Determination of the biaxial strain in the (001) plane that yields a target in-plane stress in Zn3CdTe2Se2 (Pm)

This study seeks the biaxial strain in the (001) plane that brings the in-plane stress of Zn3CdTe2Se2 (Pm) to 2.30 GPa, within 0.20 GPa, by means of PBEsol calculations with VASP. Calculations could be carried out only at -2.4, -1.2, +1.2 and +2.4 %.

The first run, at +1.2 %, gives 1.10 GPa.

The current value is too low. As more stretching needs more tensile stress, the appropriate next setting is +2.4 %, for which the calculation returned 2.16 GPa.

The result agrees with the target of 2.30 GPa within the tolerance, which concludes the search.